Screening crystals of space group I-4 by c-axis lattice thermal conductivity at 300 K

For 9 crystals of space group I-4, PBEsol calculations in VASP determine the c-axis lattice thermal conductivity at 300 K one crystal at a time until one matches 16 W/(m K) within 1 W/(m K). Earlier calculations give the Debye temperature of each candidate, listed below.

```
candidate  elastic Debye temperature (K)
Al4GaAs5                           368.2
BPS4                               415.4
In2CdSe4                           182.1
LiAlGeO4                           462.4
ZnGa2S4                            339.3
ZnAgPS4                            262.6
Ga2CdSe4                           220.3
ZnAl2Se4                           279.0
Al2CdSe4                           238.0
```

For crystals of space group I-4, earlier results link a higher Debye temperature to a higher c-axis lattice thermal conductivity at 300 K in most cases, and the choice of the next candidate follows this trend. First, we calculate Al2CdSe4 and obtain 5 W/(m K). To raise the value, the next candidate is ZnGa2S4, with a higher Debye temperature of 339.3 K. It gives 16 W/(m K). This crystal reaches the target of 16 W/(m K) within the tolerance, and the search stops.